Selecting from crystals of space group Imm2 by volume per atom

We search 11 crystals of space group Imm2 for one with a volume per atom of 17.7 Å³ to within 0.7 Å³, running r2SCAN calculations in VASP one candidate at a time. The candidates and their mean atomic mass, which is known in advance, are as follows.

```
candidate   mean atomic mass (u)
In2B3N5                       33
MgSc2SnO6                     33
SnPb2Te2Se                   145
Sc2GeTe3Se                    89
SrGe6N8                       42
Ga5P4N                        49
SrSn6N8                       61
HfTiW2Mo2                    131
Mg2SiH2O5                     16
Ga5As3P2                      64
CoNiRuSi6                     43
```

We let earlier results for crystals of space group Imm2 guide the choice. In those, the ones with a higher mean atomic mass mostly have a larger volume per atom. First up is CoNiRuSi6. Its volume per atom is 13.4 Å³. With the result below the target, the next choice is Ga5As3P2, which has a higher mean atomic mass of 64 u. Its result is 21.7 Å³. From a straight line through the last two points, the target should sit at a mean atomic mass of about 54 u. Ga5P4N, at 49 u, is the closest one left and gives 18.2 Å³. With this result within the tolerance, we have found our crystal after three runs in total.